In this example we had 10 crystals of space group Amm2 that contain phosphorus and wanted to find one with a lattice parameter c of 10.90 Å, within 0.04 Å. We calculated the lattice parameter c with LDA in VASP 6.6.1, one candidate at a time.

The table below lists the mean atomic mass of each candidate, which was already known before the search.

| candidate | mean atomic mass (u) |
|---|---|
| Ga3InAs2P2 | 66.97 |
| In4AsP3 | 78.39 |
| Al4P3N | 26.86 |
| In4P3N | 70.78 |
| Ga4P3N | 48.23 |
| Al4AsP3 | 34.47 |
| AlGa2InP4 | 50.64 |
| Ga4SbP3 | 61.70 |
| GaB3P2N2 | 24.01 |
| Al2Ga2P3N | 37.54 |

We used a trend seen in earlier results for crystals of space group Amm2 that contain phosphorus: those with a higher mean atomic mass mostly had a larger lattice parameter c. This guided which candidate we picked.

We started with Ga4P3N. Its lattice parameter c was 10.33 Å.

Too low. We moved to a crystal with a higher mean atomic mass and chose Ga4SbP3, at 61.70 u. Its result was 11.14 Å.

The result was above the target. We therefore picked AlGa2InP4, with a lower mean atomic mass of 50.64 u, and got 11.06 Å.

This search did not find a crystal, and it is worth seeing why it stopped. The results so far, read through the search rule, placed the wanted mean atomic mass between 48.23 u and 50.64 u, and no untried candidate lay in that range. The closest one was AlGa2InP4, with 11.06 Å. In total the search took three runs.